Question: which of 9 crystals that contain titanium reaches a mean nearest-neighbour distance of 2.52 Å, within 0.03 Å? Candidates are taken one by one and calculated with TPSS in VASP.

The mean atomic mass of each candidate is already known and is listed below.

| candidate | structure | mean atomic mass (u) |
|---|---|---|
| BaSrZrTiO6 | Pmm2 | 46.0 |
| HfTiSiGe | Pm | 81.8 |
| TiPbSe3 | cubic perovskite | 98.4 |
| Ba2HfTiO6 | Fm-3m | 59.7 |
| Zr2TiN3 | P-3m1 | 45.4 |
| Sr2TiNbO6 | P4/mmm | 41.2 |
| Mg2TiO4 | spinel | 22.9 |
| TiSiC2 | P6_3mc | 25.0 |
| Ba2TiPbO6 | Amm2 | 62.6 |

To choose among the candidates, we use what earlier results show for crystals that contain titanium: a higher mean atomic mass mostly comes with a larger mean nearest-neighbour distance. Candidate 1 is TiSiC2. The calculation gives 1.93 Å. Too low, so a higher mean atomic mass is wanted next. Ba2TiPbO6, with 62.6 u, gives 2.15 Å. Since the value lies below the target, we take TiPbSe3, whose mean atomic mass is higher at 98.4 u. Its result is 2.70 Å. Through the last two results a straight line suggests a mean atomic mass near 86.7 u. HfTiSiGe, at 81.8 u, is the nearest of the remaining candidates and gives 2.63 Å. Summary after four runs: the wanted crystal should have a mean atomic mass somewhere between 62.6 u and 81.8 u, going by the results and the rule behind the search. The untried candidates all lie outside this range, so the search ends here. The closest value obtained was 2.63 Å, for HfTiSiGe.